Finding the share of Cd replaced by Zn that sets the maximum zone-centre vibration frequency of CdHgTeS (R3m)

Which share of Cd replaced by Zn brings the maximum zone-centre vibration frequency of CdHgTeS (R3m) to 330.87 cm⁻¹ within 4.00 cm⁻¹? Runs with Stillinger-Weber in LAMMPS 22 Jul 2025 answer this. The search is limited to 0, 33.3, 66.7 and 100 %. Runs at other settings are not possible.

The first run, at 33.3 %, gives 387.68 cm⁻¹. The value is too high, but the direction is not yet known. A second run at 100 % gives 400.00 cm⁻¹. Wrong direction. We switch to the other side, at 0 %, and obtain 328.27 cm⁻¹. The result meets the tolerance. We stop here.